Which pressure gives As2Te2O (P4/nmm) a lattice parameter c of 14.18 Å, within 0.03 Å? Calculations with PBE+D3(BJ) in CP2K 2026.2 will tell us. Before guessing, remember that the setting can only be 0, 2, 4 and 6 GPa, because those are the runs we are able to do.

At 0 GPa, the first calculation comes out at 14.66 Å. We are too high at this point. The physics helps here: pressure usually shortens the lattice parameters. So we move to 4 GPa, and that gives 14.16 Å. Here the result is inside the tolerance, and the search is done after two runs.